The aim is to find the biaxial strain in the (001) plane at which HfO2 (P2_1/c) reaches a mean nearest-neighbour distance of 2.083 Å, to within 0.003 Å. We use r2SCAN calculations, run in VASP. The settings we can compute are limited to -1.2, 0, +1.2 and +2.4 %.

To begin with, we calculate at 0 % and get 2.066 Å. So far the result is too low. We know that stretching a crystal usually moves its atoms apart, and that points the search toward +2.4 %. The run with +2.4 % gave 2.100 Å. A straight line through the last two runs reaches the target at about +1.2 %. The nearest available setting is +1.2 %, which gives 2.084 Å. This meets the target of 2.083 Å within the tolerance, so no further runs are needed.